This page records a search for the share of Sb replaced by As that brings the volume per atom of AlGaIn2Sb4 (R3m) to 26.719 Å³ (tolerance 0.300 Å³), using PBE as implemented in VASP 6.6.1. Runs can be carried out at 0, 25, 62.5, 75 and 100 % and at no other settings.

The value obtained at 75 %, the starting point, is 28.137 Å³. This is above the target. Since a single run does not show which direction to take, a second run is made at 100 %, giving 26.561 Å³. This agrees with the target of 26.719 Å³ within the tolerance, and the search ends after two runs.